Using PET-OMAD-S in UPET 0.3.1, I searched for the pressure that gives Li6SeC (P-6m2) a lattice parameter c of 7.1230 Å, within 0.0300 Å. I can give results for 0, 3, 6 and 12 GPa only, since these are the settings at which runs are possible.

My first run is at 12 GPa and yields 6.7473 Å. Because pressure usually shortens the lattice parameters and the current value is too low, the next setting to try is 3 GPa. It gives 7.1289 Å. This meets the target: at 3 GPa the value is 7.1289 Å, after two runs.